Suppose we need Co3PtSi2Ge2 (Pm) with a transverse strain of 0.30 %, within 0.07 %. Which strain along [001] under uniaxial stress achieves this? Calculations with r2SCAN in VASP will tell. Calculations are available only at the following settings: -2, -1, +1 and +2 %.

To start, we try +2 %, which gives -0.62 %.

So far the result is too low. We know that a crystal that is stretched in one direction usually shrinks across it. Following that, the next run uses -1 % and yields 0.34 %.

With this result inside the tolerance, the search ends after two runs.

For exactly 0.30 %, interpolation between the runs gives about -0.87 %.